This section identifies which of 14 crystals that contain bromine reaches an effective electron mass of 0.134 mₑ to within 0.020 mₑ. Each candidate is calculated in turn with PBEsol in VASP. Values of band gap for all candidates, known from earlier calculations, are collected in the table below.

```
candidate	structure	band gap (eV)
CsKAgBiI2Br4	I-4m2	0.838
K2AgBr3	P-3m1	2.378
In2BrCl	Amm2	0.650
RbBr	rock salt	4.218
Cs2Mg2I3Br2Cl	Pm	3.533
Ca6As3Br2Cl	P31m	1.738
Na2PdBr3Cl	Amm2	0.754
CsGeBrCl2	P4/mmm	0.311
Cs3KBr4	Pm-3m	4.164
MgBrF	P6_3/mmc	3.855
Mg4GeBr4	P-43m	0.620
Cu4IBr3	P-43m	0.580
Ba2BrClF2	P4mm	4.934
NaSr2BrO6	Fm-3m	1.002
```

Earlier results for crystals that contain bromine show that those with a larger band gap mostly have a larger effective electron mass. This guides the choice of candidates.

As the first candidate, NaSr2BrO6 has an effective electron mass of 0.481 mₑ.

The value is too high. We therefore turn to CsGeBrCl2, whose band gap is smaller at 0.311 eV, and obtain 0.070 mₑ.

The linear estimate from the last two results places the target near a band gap of 0.419 eV. The closest remaining candidate is Cu4IBr3, at 0.580 eV, which yields 0.127 mₑ.

With a result matching 0.134 mₑ, this crystal is the one sought, identified after three runs.